Searching crystals of four elements for a given maximum atomic spin moment

Here the question is which of 13 crystals of four elements has a maximum atomic spin moment of 1.23 μB, within 0.06 μB. To answer it, I calculate the maximum atomic spin moment with PBEsol in CP2K, one crystal at a time. The geometries were fixed in advance by a relaxation with PBE+D3(BJ), and these calculations used them as they were.

From earlier calculations I already know the density of states near the Fermi level of each candidate:

```
candidate,structure,DOS within 0.2 eV of the Fermi level (states/eV per atom)
VReSe2S2,P3m1,0.90
TaReSeS3,P3m1,0.72
VWSe2N2,P4/mmm,0.68
TiWTe2S2,P-6m2,0.61
ReMoSe3S,P3m1,0.55
VPtSe3S,P3m1,0.46
VSn2Se2S4,P3m1,0.31
VSbI4Cl4,Pmmm,0.41
VGaSe2S2,P2/m,0.52
VGaSe2S2,Pm,0.49
TiMoTeS3,P3m1,0.63
ReMoSeS3,P3m1,0.61
TaReSe3S,P3m1,0.74
```

Earlier results on crystals of four elements link a higher density of states near the Fermi level to a smaller maximum atomic spin moment in most cases, and I rely on that when picking candidates.

1. I begin the search with VReSe2S2 and obtain a maximum atomic spin moment of 0.00 μB.
2. To bring the value up, I go to a crystal with a lower density of states near the Fermi level: TiWTe2S2 (0.61 states/eV per atom). It gives 0.00 μB.
3. The value falls short of the target, so I move to VSn2Se2S4, whose density of states near the Fermi level of 0.31 states/eV per atom is lower. The calculation gives 1.49 μB.
4. A linear estimate based on the last two results points to a density of states near the Fermi level of about 0.36 states/eV per atom. With 0.41 states/eV per atom, VSbI4Cl4 is the closest candidate left. It gives 1.26 μB.

With this crystal I have found the one with 1.23 μB, after four runs in all.